### Searching crystals that contain aluminium for a chosen density of states near the Fermi level

So here's the problem: of 11 crystals that contain aluminium, which one has a density of states near the Fermi level of 0.21 states/eV per atom, to within 0.04 states/eV per atom? We'll compute the density of states near the Fermi level one candidate at a time, with optB88-vdW in CP2K. The structures weren't relaxed again. They had been relaxed with PBEsol before. The mean atomic mass of every candidate is known in advance, so here it is.

\begin{tabular}{lr}
\hline
candidate & mean atomic mass (u) \\
\hline
Hf5Al2C3 (R-3m) & 98.24 \\
Nb6AlBi (Pm-3) & 99.17 \\
Al5As2N3 (I-4m2) & 32.68 \\
Nb6AlSb (Pm-3) & 88.27 \\
TiTaAl6 (C2/m) & 48.84 \\
Nb6AlAs (Pm-3) & 82.42 \\
Ta3Al (R-3m) & 142.46 \\
AlRe3 (R-3m) & 146.40 \\
Al4CuRu (I422) & 45.42 \\
Al2Mo (CdI2 type) & 49.97 \\
Nb3Al (R-3m) & 76.43 \\
\hline
\end{tabular}

Earlier results for crystals that contain aluminium show that those with a higher mean atomic mass mostly have a higher density of states near the Fermi level. That gives us a way to choose the next candidate. First we calculate Al2Mo. The result is 0.56 states/eV per atom. We're over the target, so the next candidate should have a lower mean atomic mass. Al5As2N3 has 32.68 u, and it comes out at 0.20 states/eV per atom. This is close enough to the target of 0.21 states/eV per atom, so the search can stop with this crystal.